**Identifying a crystal with a specified band gap among crystals of 5 elements**

Among 12 crystals of 5 elements, one with a band gap of 1.40 eV within 0.10 eV is sought. Each candidate is calculated separately using PBEsol in GPAW 26.7.0. The following table gives the formation energy of every candidate. These values come from earlier calculations.

| candidate | structure | formation energy (eV/atom) |
|---|---|---|
| Na2AsPH8O10 | Pm | -1.469 |
| Ca4Ti2SiGeO12 | I4/mmm | -2.885 |
| ZrSi2GeSn2N8 | Pm | -0.497 |
| MnCdCu4Si2Se8 | Pm | -0.320 |
| ZrHfTiSiS8 | I-4 | -1.165 |
| Ga2Sb2Te4SeS | Imm2 | -0.115 |
| BaSrFeBiO6 | F-43m | -1.905 |
| MgZn2CdGe2O8 | Imm2 | -1.718 |
| Au4Pb2SbAsP2 | Cm | 0.015 |
| BaSrPb2HF7 | Amm2 | -2.725 |
| MgHgSnSe2S2 | C2 | -0.569 |
| Ti2MnAl2FePt2 | P-4m2 | -0.721 |

The choice was guided by earlier results for crystals of 5 elements, in which a higher formation energy mostly comes with a smaller band gap. Starting with BaSrPb2HF7, the calculated band gap is 3.13 eV. Since the value is too high, the next candidate should have a higher formation energy. Na2AsPH8O10 (-1.469 eV/atom) is chosen and gives 4.36 eV. The result for Na2AsPH8O10 moved away from the target, against the rule of thumb. The formation energy therefore does not determine the result alone. Since the value is too high, the next candidate should have a higher formation energy. Au4Pb2SbAsP2 (0.015 eV/atom) is chosen and gives 0.00 eV. A straight line through the last two results puts the target at a formation energy of about -0.462 eV/atom. Of the candidates left, ZrSi2GeSn2N8 comes nearest, with -0.497 eV/atom, and it gives 1.36 eV. With this result the search is complete: this crystal is the one required.